For SiC (zinc blende), we look for the biaxial strain in the (111) plane giving a volume per atom of 10.119 Å³, accepting results within 0.040 Å³. The calculations use PBE in VASP. No intermediate settings are available, as runs are limited to -2, -1, 0, +1 and +2 %.

We start at +1 %, which gives 10.690 Å³. At this point the result is too high. It is known that stretching a crystal usually gives it more volume, so the search moves to -1 %, obtaining 10.311 Å³. A straight line through the last two runs reaches the target at about -2.0 %. The nearest available setting is -2 %, which gives 10.124 Å³. This lies within the tolerance, so the search ends.